Setting the transverse strain of IrO2 (rutile) by variation of strain along [100] under uniaxial stress

Target: transverse strain of IrO2 (rutile) equal to 0.822 %, within 0.090 %. The strain along [100] under uniaxial stress needed is found from revTPSS calculations in VASP. Runs are possible only at the following settings: -2, -1, +1 and +2 %.

At +2 %, -0.888 % is obtained. The value so far is too low. Since a crystal that is stretched in one direction usually shrinks across it, the next setting was taken on the side this indicates: +1 %, which gave -0.441 %.

A straight line through the last two runs reaches the target at about -1.8 %. The nearest available setting, -2 %, gives 0.859 %. This meets the target of 0.822 % within the tolerance. No further runs were made.